Biaxial strain in the (001) plane and the minimum direct gap of Al4SnO8 (C2/m)

The goal is the biaxial strain in the (001) plane at which Al4SnO8 (C2/m) has a minimum direct gap of 4.32 eV, to within 0.01 eV. Runs use r2SCAN in the unnamed plane-wave code. The geometries used here were relaxed with PBEsol in a separate step. The calculations can be run at -1.5, -0.75, 0, +0.75 and +1.5 % and at no other settings.

The search begins at 0 %, with a result of 4.38 eV. The value is too high. With a single point the direction is unclear, so we try -0.75 %, which gives 4.43 eV. A linear estimate from the last two points puts the target near +0.90 %. We run at +0.75 %, the closest setting, and get 4.32 eV. That is close enough to the target of 4.32 eV, and no further runs are needed.